Which of 12 films with (100) faces has an ionisation energy of 6.164 eV, within 0.100 eV? Calculations with PBE0@PBE in GPAW, one candidate at a time, can find out. Structural relaxation was done beforehand, with PBE. Each candidate's band gap has been calculated before, and the values are listed below.

| candidate | crystal structure | film | band gap (eV) |
|---|---|---|---|
| BaBrCl(100) | P4/nmm | 9.9 Å | 6.60 |
| YTeF(100) | P4/nmm | 10.1 Å | 2.45 |
| AlIn2As3(100) | I-4m2 | 6.4 Å | 1.64 |
| Na3PSe4(100) | P-42_1c | 11.1 Å | 3.17 |
| SnPbSe2(100) | P4/nmm | 6.5 Å | 1.50 |
| Pb5TeS4(100) | C2/m | 12.4 Å | 1.97 |
| Al4GaAs2P3(100) | Imm2 | 7.9 Å | 2.66 |
| RuGeS(100) | Pmn2_1 | 7.4 Å | 0.43 |
| Na4ZrCO6(100) | C2 | 14.0 Å | 5.11 |
| AlNO4(100) | I-4 | 6.9 Å | 5.15 |
| SiGeN2O(100) | P2_1 | 4.8 Å | 4.81 |
| GaIn2N3(100) | Cmc2_1 | 10.4 Å | 1.92 |

For films with (100) faces, earlier calculations suggest that the ionisation energy is mostly higher when the band gap is larger. The choice of candidates follows that trend.

A calculation for SiGeN2O(100) opens the search and yields 8.220 eV.

Since the value is above the target, GaIn2N3(100) follows, its band gap of 1.92 eV being smaller. It returns 6.246 eV.

This is the crystal the search was looking for, found after two runs.